# Screening crystals that contain bromine for a chosen effective electron mass

The question is which of 9 crystals that contain bromine has an effective electron mass of 0.43 mₑ within 0.01 mₑ. To answer it, we calculate the effective electron mass with PBE in SIESTA, taking the candidates one by one. Before these calculations were made, the crystal structures had been relaxed with a different method, PBEsol. The table below gives the band gap of every candidate, taken from earlier calculations.

```
candidate	structure	band gap (eV)
LiAgBrCl	P3m1	2.41
K2ScTlBr6	Fm-3m	2.76
Cs5Br4Cl	I4/m	4.61
Rb2Pb2IBr2Cl3	Pmm2	1.67
NaAgBrCl	P3m1	2.17
NaAg2IBr2	P3m1	1.63
CsRbPb2IBr2Cl3	Pmm2	1.63
Cs2Pb2IBr2Cl3	Pmm2	1.60
Cs2Pb2I3Br3	Pmmm	1.16
```

Among crystals that contain bromine, a larger band gap has mostly gone together with a larger effective electron mass in earlier results. We use this trend to decide which candidate to try next.

Our first choice is NaAg2IBr2, for which we obtain 0.23 mₑ. As the last result is too low, we pick LiAgBrCl, whose band gap of 2.41 eV is larger, and find 0.35 mₑ. The straight line through the two most recent results reaches the target at a band gap of about 2.93 eV. Choosing the nearest remaining crystal, K2ScTlBr6 with 2.76 eV, we find 1.16 mₑ. So the search comes to an end without finding the crystal. If the guiding rule holds, its band gap ought to lie between 2.41 eV and 2.76 eV, and the results gathered so far agree with that, but no candidate we have not yet tried has a band gap in this range. The closest value we obtained was 0.35 mₑ, for LiAgBrCl.